**The ionisation energy of films with (100) faces and a search for a target value**

Using Quantum ESPRESSO 7.5 with PBEsol, the ionisation energy is calculated for one candidate at a time, to find which of 11 films with (100) faces has a value of 3.01 eV, within 0.10 eV. The band gap of each candidate is already known from earlier calculations and is listed in the table below.

```
candidate	crystal structure	film	band gap (eV)
AlPO4(100)	I-4	5.1 Å	5.72
Al2In3P5(100)	I-4m2	6.1 Å	0.33
TaNbO5(100)	Pmn2_1	3.8 Å	2.82
MgCd4Se4S(100)	Imm2	6.4 Å	1.48
Li3Al2GaO6(100)	C2/m	4.3 Å	2.32
CsCrCl3(100)	C2/m	6.2 Å	0.21
Al2O3(100)	C2/m	22.9 Å	4.32
SrZnNF(100)	P4/nmm	3.7 Å	0.96
Ga3In2As4P(100)	I-4m2	6.1 Å	0.17
BaIF(100)	P4/nmm	9.2 Å	3.74
MgZn2Te2Se(100)	Imm2	8.5 Å	1.98
```

The choice of candidates was guided by a trend seen in earlier results for films with (100) faces: those with a larger band gap mostly have a higher ionisation energy.

Starting with MgCd4Se4S(100), the ionisation energy comes out as 5.58 eV.

The value is too high. The next choice is therefore CsCrCl3(100), which has a smaller band gap of 0.21 eV, and its result is 3.07 eV.

The search is complete: CsCrCl3(100) gives 3.07 eV, after two runs in total.